Which of 11 crystals with the rock-salt structure has a Young's modulus of 77 GPa, within 5 GPa? To find out, I calculated the Young's modulus for one candidate at a time. I used PBE in Quantum ESPRESSO. For each candidate, the volume per atom is already known from earlier work. The table shows these values.

| candidate | volume per atom (Å³) |
|---|---|
| TaC | 11.2 |
| NaBr | 27.5 |
| KI | 45.8 |
| NaI | 34.9 |
| MgTe | 26.7 |
| BaS | 33.4 |
| SnAs | 24.4 |
| LaSb | 35.1 |
| LiI | 27.3 |
| ScP | 18.7 |
| YTe | 29.3 |

We use a trend to guide the search. For crystals with the rock-salt structure, earlier results link a larger volume per atom to a lower Young's modulus in most cases.

I started with ScP. The calculation gives 157 GPa. The value lies above the target. A crystal with a larger volume per atom is therefore next. This is SnAs, at 24.4 Å³. The result is 88 GPa. Following a linear estimate, the target should lie at a volume per atom of about 25.3 Å³. No remaining crystal is closer to this than MgTe, at 26.7 Å³. Its result is 76 GPa. This crystal meets the target. No further candidates need to be checked.